The runs below seek the biaxial strain in its plane at which Sn2SeS3 (single layer) has a band gap of 1.15 eV, within 0.01 eV. All of them were carried out with PBEsol in FLEUR. Because runs are possible only at 0, +1, +2 and +3 %, any setting outside this list lies beyond what the data set can address.

The first run, at 0 %, gives 1.05 eV. The search began at one end of the settings, where the result turned out too low. Only one direction was left open after that, and the following run, at +1 %, gave 1.09 eV.

The previous step was in the right direction but too small. A run further on, at +2 %, returns 1.12 eV. A straight line through the last two runs reaches the target at about +3.0 %. The nearest available setting is +3 %, and the run there gives 1.15 eV. The result falls within the tolerance around the target 1.15 eV, which ended the search after four runs.